Among 11 crystals that contain nitrogen, a crystal with a band gap of 2.276 eV within 0.100 eV is sought. The band gap is obtained for one candidate after another from PBEsol+D3 calculations in GPAW. The calculations were performed on structures that had been relaxed beforehand with r2SCAN.

The mean atomic mass of each candidate is already known and is listed below.

| candidate | mean atomic mass (u) |
|---|---|
| AlGa3As3N (Pmm2) | 59.4 |
| GaAlN2 (Cm) | 31.2 |
| Ge3N4 (P31c) | 39.1 |
| AlGa3P2N2 (Cm) | 40.8 |
| SiC3N4 (Pm) | 15.0 |
| Al6AsN5 (Cm) | 25.6 |
| AlInSbN (P-4m2) | 69.4 |
| Si5GeN8 (Pm) | 23.2 |
| AlSiCN (P3m1) | 20.3 |
| AlGa3Sb3N (Pmm2) | 76.9 |
| Ga3As2N (Cmc2_1) | 62.2 |

Previous results for crystals that contain nitrogen suggest that a higher mean atomic mass is mostly accompanied by a smaller band gap. The next candidate is chosen on this basis.

For AlSiCN, the first candidate, the calculated band gap is 3.301 eV.

The result lies above the target, so GaAlN2 is taken next because of its higher mean atomic mass of 31.2 u. It gives 2.977 eV.

A straight line through the last two results puts the target at a mean atomic mass of about 54.8 u. Of the remaining candidates, AlGa3As3N comes nearest (59.4 u), and it gives 0.000 eV.

A linear estimate from the last two results places the target near a mean atomic mass of 37.8 u. The closest remaining candidate is Ge3N4, at 39.1 u. Its result is 2.273 eV.

The search is therefore complete, with this crystal as the result after four runs.